### The biaxial strain in the (001) plane required for a chosen mean nearest-neighbour distance in Ni2Ge (Pnma)

We wish to determine the biaxial strain in the (001) plane for which Ni2Ge (Pnma) has a mean nearest-neighbour distance of 2.3637 Å, allowing a tolerance of 0.0007 Å. Each trial is a calculation with PET-MAD-S 1.6, carried out in UPET. Runs may be carried out at -2.25, -1.5, -0.75 and 0 %, and at no other settings.

The calculation at 0 %, our starting point, gives 2.3688 Å. Because stretching a crystal usually moves its atoms apart, a result that is too high tells us on which side of the current setting to look. The next run uses -0.75 % and yields 2.3653 Å. We have moved the right way but have not yet gone far enough. A run at -2.25 % gives 2.3591 Å. The results at -2.25 % and -0.75 % lie on either side of the target, so we choose -1.5 %, which lies between them. This gives 2.3620 Å. The settings -1.5 % and -0.75 % are neighbours, and their results bracket the target of 2.3637 Å. Neither result, however, lies within the tolerance. The closer of the two is -0.75 %, with 2.3653 Å. A straight line between the two results reaches the target at about -1.11 %.

We now collect the runs described above in a single table, keeping the order in which they were made.

```
strain (%)  mean nearest-neighbour distance (Å)
0                                        2.3688
-0.75                                    2.3653
-2.25                                    2.3591
-1.5                                     2.3620
```